Which share of Pb replaced by Sr puts the mean nearest-neighbour distance of PbS (rock salt) at 3.014 Å, within 0.002 Å? Calculations with r2SCAN in VASP 6.6.1 settle it. Runs are only available at 0, 25, 50, 75 and 100 %.

At 25 % the result is 2.995 Å.
That falls short, and the direction isn't clear from one run. At 0 % I get 2.987 Å.
A linear estimate from the last two runs points to about 84 %, so I ran the nearest setting, 75 %: 3.013 Å.
That is within the tolerance, so the search stops here.